The aim is to find the share of Hg replaced by Mg at which Hg4Pt (Im-3m) has a lattice parameter a of 6.24 Å within 0.01 Å, using r2SCAN calculations in VASP. Runs are available only at 0, 5, 12.5 and 25 %.

Run 1 at 5 %: 6.29 Å.

Above target. A second point at 12.5 % is needed to see the direction and gives 6.27 Å.

From the last two runs, a straight line places the target at roughly 23.7 %, so the nearest available setting, 25 %, is run next and gives 6.24 Å.

The value falls inside the tolerance, and the search ends here.